**Which biaxial strain in the (001) plane gives Al8Si3C3 (Cm) the strain normal to the plane I want**

At which biaxial strain in the (001) plane does the strain normal to the plane of Al8Si3C3 (Cm) reach 0.6 %, within 0.1 %? I answered this with PET-OMat-S calculations in UPET. I have -2, -1, +1 and +2 % to choose from when setting up runs, and nothing in between.

I started at -2 %, which gives 1.3 %.

The result so far is too high. Since a crystal that is stretched in a plane usually gets thinner across it, I moved to +1 %, which gives -0.6 %.

By a straight line through the two latest results the target lies at about -0.9 %. At -1 %, the closest available, I get 0.6 %.

The target of 0.6 % is met within the tolerance, and the search stops.